This search asks at which pressure the density of Cd3Te2S (Cm) reaches 5.51 g/cm³, within 0.01 g/cm³. optB88-vdW calculations in SIESTA answer it. Runs exist only at the following settings: 0, 0.5, 1 and 2 GPa.

At 0 GPa, the first calculation yields 5.28 g/cm³. Because the value is too low and pressure raises the density, the search chooses 0.5 GPa next. That run returns 5.34 g/cm³. The last two runs, joined by a straight line, point to about 1.92 GPa. The closest available setting, 2 GPa, gives 5.51 g/cm³. The target, 5.51 g/cm³, is reached within the tolerance, and the search stops.